A search among crystals of space group Ima2 for a wanted value of minimum direct gap

The aim was to find, among 11 crystals of space group Ima2, a crystal whose minimum direct gap is 6.6 eV to within 0.2 eV. Each candidate was calculated separately using HSE06@PBE in GPAW. Before these calculations, the structures were relaxed with a different method, PBEsol.

For guidance, the table gives the known mean atomic mass of every candidate.

```
candidate  mean atomic mass (u)
MgZrN2                    35.89
HfSnN2                    81.30
MgZnO2                    30.42
ZrSiO4                    30.55
ZrSnN2                    59.49
SiO2                      20.03
NbAgSO2                   52.97
Sn2SeS3                   68.76
Na3AlSiSe                 33.83
GeO2                      34.88
Ca2In2O5                  43.31
```

For crystals of space group Ima2, previous results indicate that the mean atomic mass and the minimum direct gap tend to move in opposite directions: where the mean atomic mass is higher, the minimum direct gap is mostly smaller. This informs the order of candidates.

The first candidate is Na3AlSiSe, with a calculated minimum direct gap of 1.5 eV. That is too low, so the next candidate should have a lower mean atomic mass: MgZnO2, at 30.42 u. It gave 3.6 eV. Since the result is below the target, I chose a crystal with a lower mean atomic mass, namely SiO2 (20.03 u), which gave 7.7 eV. I have to report that the search did not turn up the crystal. From the data collected so far, and following the selection rule, its mean atomic mass ought to lie between 20.03 u and 30.42 u. No candidate that has not yet been tried sits in that window. For reference, the closest result was 7.7 eV for SiO2.